To find which of 12 crystals that contain cadmium has a band gap of 2.5 eV within 0.1 eV, calculations with PBEsol in VASP were carried out candidate by candidate. For all candidates, the mean atomic mass is known in advance, as listed below.

```
candidate    structure  mean atomic mass (u)
ZnCd3TeSe2S         Cm                 90.03
MgCdSe2           Amm2                 73.66
MgCdTe2          P-6m2                 97.98
Cd3PbTe4           R3m                131.85
MgZnIn3Cd3          P1                 96.42
CdCu2SnSe4         I-4                 84.26
CdFePtPb          P4mm                142.63
Cd5PbSe3S3          Cm                 91.86
EuCd              R-3m                132.19
Cd2B2O5            P-1                 36.27
MgCdHg4Se6          C2                117.74
MgZnCdTeSe2     Cmc2_1                 81.27
```

Earlier results for crystals that contain cadmium show that those with a higher mean atomic mass mostly have a smaller band gap. This relation was used to guide the choice of candidates.

The search was begun with Cd3PbTe4, for which 0.9 eV was obtained. As the value fell short of the target, MgCdSe2, whose mean atomic mass is lower at 73.66 u, was calculated next and gave 1.3 eV. Too low a result led to the choice of a crystal with a lower mean atomic mass, namely Cd2B2O5 (36.27 u), which yielded 2.5 eV. The result matches the target of 2.5 eV, and the search among the crystals was ended.